## Finding the biaxial strain in the (001) plane that gives ZnCu2GeSe4 (I-42m) a chosen density

The question is at which biaxial strain in the (001) plane the density of ZnCu2GeSe4 (I-42m) reaches 5.493 g/cm³, within 0.009 g/cm³. Calculations with HISS in the unnamed plane-wave code answer it. The permitted settings are -2, -1, 0, +1 and +2 %. Runs at other settings are not possible.

The search starts at 0 %. The value there is 5.538 g/cm³. The value so far is too high. It is known that stretching a crystal usually lowers its density. The next setting is chosen on the side this points to. That setting is +2 %. It gives 5.449 g/cm³.

Drawing a straight line through the last two results gives about +1.0 %. The closest setting available is +1 %. It yields 5.492 g/cm³. This lies within the tolerance, and the search ends.